Sought is the crystal among 8 sheets that contain bromine with an ionisation energy of 6.24 eV, within 0.05 eV. The ionisation energy is calculated one candidate at a time with r2SCAN+rVV10 in VASP. Values of mean nearest-neighbour distance already calculated for the candidates are collected in the following table.

| candidate | form | mean nearest-neighbour distance (Å) |
|---|---|---|
| NiBr2 | 3 layers | 2.5376 |
| Bi2BrClO2 | single layer | 2.5842 |
| PbBr2 | 2 layers | 3.0304 |
| CrSBr | single layer | 2.4278 |
| TiBr2 | single layer | 2.5956 |
| CdBr2 | single layer | 2.7876 |
| CrCoS2Br2 | 2 layers | 2.3387 |
| CrBr3 | 2 layers | 2.5038 |

Earlier results for sheets that contain bromine show that those with a larger mean nearest-neighbour distance mostly have a higher ionisation energy. This is used to guide the choice of candidates.

1. For PbBr2, the first candidate, the ionisation energy comes out as 7.17 eV.
2. Too high. A smaller mean nearest-neighbour distance is chosen next, that of CdBr2 (2.7876 Å), which yields 7.59 eV.
3. Contrary to the rule of thumb, CdBr2 lies further from the target, which shows that the mean nearest-neighbour distance alone does not decide. The search goes on. Since the value is too high, CrSBr is calculated next for its smaller mean nearest-neighbour distance of 2.4278 Å. The result is 6.57 eV.
4. Since the value is too high, CrCoS2Br2 is calculated next for its smaller mean nearest-neighbour distance of 2.3387 Å. The result is 6.25 eV.

The crystal sought is thus identified after four runs.